Worked exercise: from a list of 10 crystals that contain gallium, identify one with a longitudinal speed of sound of 7.943 km/s, give or take 0.090 km/s. The calculations use PET-OMAD-S in UPET and are done one by one.

The following table lists the volume per atom of the candidates, as found in earlier calculations.

\begin{tabular}{lrr}
\hline
candidate & structure & volume per atom (Å³) \\
\hline
ScGa2Cu3O6 & C2/m & 11.5 \\
Sc4GaInN6 & Cm & 11.1 \\
Ga3In2SbAs4 & R3m & 26.1 \\
AlGaIn2P4 & P3m1 & 22.8 \\
Ba2GaSbO6 & P4/mmm & 13.3 \\
Al2Ga4As3P3 & C2 & 21.4 \\
AgGaS2 & P3m1 & 18.4 \\
Ga4SbP3 & P-43m & 22.0 \\
Al3Ga3Sb5P & P3m1 & 27.4 \\
ZnGa2Se4 & I-4 & 23.5 \\
\hline
\end{tabular}

Among crystals that contain gallium, a larger volume per atom has mostly gone with a lower longitudinal speed of sound in earlier results, and this guides which candidate to try.

1. The search opens with AlGaIn2P4, which gives 5.361 km/s.
2. To bring the value up, we move to Sc4GaInN6, whose volume per atom of 11.1 Å³ is smaller. Its result is 7.948 km/s.

This crystal is therefore the one we wanted, found after two runs.